Ga4AsP3 (Cm): choice of share of Ga replaced by Al for a target lattice parameter c

PET-OMat-S calculations in UPET 0.3.1 are used to find the share of Ga replaced by Al that gives Ga4AsP3 (Cm) a lattice parameter c of 6.8150 Å. A result within 0.0005 Å counts as a match. The settings that can be computed are 0, 25, 50, 75 and 100 %.

First run: 6.8093 Å at 100 %. The first run sat at the edge of the available settings. It came out too low. Settings on only one side are left to try. The run with 50 % gives 6.8110 Å. Not far enough yet. The next setting is 25 %, further in the same direction. It gives 6.8151 Å. This lies close enough to the target of 6.8150 Å. The search stops after three runs. The setting for exactly 6.8150 Å is about 25.6 %, by interpolation between runs.